The question is at which strain along [001] under uniaxial stress the mean nearest-neighbour distance of InPt2P (Pmn2_1) reaches 2.4503 Å, within 0.0010 Å. Calculations with PET-OMAD-S in UPET answer it. Runs are available only at -2, -1, 0, +1 and +2 %.

The search starts at 0 %. The result is 2.4607 Å. So far the result is too high. Because stretching a crystal usually moves its atoms apart, the search moved to -1 %. That run gave 2.4555 Å.

From a straight line through the last two runs, the target lies at about -2.0 %. At -2 %, the nearest setting, the result is 2.4505 Å. No further runs are needed. The tolerance is met.

Each run described above appears in the table below. The order is the order of computation.

```
strain (%)  mean nearest-neighbour distance (Å)
0                                        2.4607
-1                                       2.4555
-2                                       2.4505
```